The aim here is to find, among 13 crystals that contain phosphorus, one with a band gap of 4.6 eV to within 0.2 eV. Each candidate is calculated in turn using mBJ in VASP 6.6.1. The geometries were taken from an earlier relaxation carried out with PBE. The candidates and their known mean atomic mass are as follows.

```
candidate,mean atomic mass (u)
Al6GaBP8 (P-42m),31
LiMnPO4 (I-4),22
TaNb3P4 (Cm),73
AlInAsP (Pmm2),62
Ag3PO4 (C2/c),52
Ga2InAs2P (P3m1),73
La4P3N (Pm-3m),83
Ag3PSe3 (R3c),84
Na2AuP (Cmcm),68
AlGa6As5P2 (Cm),63
AlBPN (P3m1),21
GaAlP2 (R3m),40
Li3PO4 (Pnma),14
```

Earlier results for crystals that contain phosphorus show that those with a higher mean atomic mass mostly have a smaller band gap, which helps guide the choice here.

1. We begin with GaAlP2, whose band gap comes out as 2.4 eV.
2. With the result below the target, we try Li3PO4, whose mean atomic mass of 14 u is lower. Its result is 8.6 eV.
3. From a linear estimate based on the last two results, the target lies at a mean atomic mass of about 31 u. Among those left, Al6GaBP8 is nearest (31 u) and gives 2.1 eV.
4. A linear estimate through the two most recent results gives a mean atomic mass of about 24 u. Of the candidates still available, LiMnPO4 lies nearest at 22 u, and its result is 4.6 eV.

So this crystal is the one sought, found in four runs.